The density of states near the Fermi level of crystals that contain chromium: a search for a wanted value

Using FLEUR with PBEsol, we calculate the density of states near the Fermi level of 9 crystals that contain chromium one at a time, until one reaches 0.644 states/eV per atom within 0.020 states/eV per atom. The crystal structures were not relaxed with the same method. That step had already been done with LDA. The table below lists the mean atomic mass of each candidate, which is already known.

| candidate | mean atomic mass (u) |
|---|---|
| MnCrGa2 (Heusler) | 61.59 |
| VCrO4 (Cmmm) | 27.82 |
| TaCrWC (P-3m1) | 107.20 |
| Mn3Cr3Ir2 (P-6m2) | 88.16 |
| Cr3Fe3Ir2 (P-6m2) | 88.50 |
| Cr3Co3Ir2 (P-6m2) | 89.65 |
| MnCr3Si4 (R3) | 40.41 |
| NbCr2Al2MoC2 (P3m1) | 46.35 |
| TaNbCr2Al2C2 (P3m1) | 56.98 |

Earlier results for crystals that contain chromium show that those with a higher mean atomic mass mostly have a higher density of states near the Fermi level. We use this to guide the choice of candidates. For VCrO4, the first crystal we calculate, the density of states near the Fermi level is 0.345 states/eV per atom. That lies below the target, so we look for a higher mean atomic mass. The choice is MnCrGa2, whose mean atomic mass is 61.59 u, and the result is 0.645 states/eV per atom. This crystal is the one we were looking for, so the search ends here.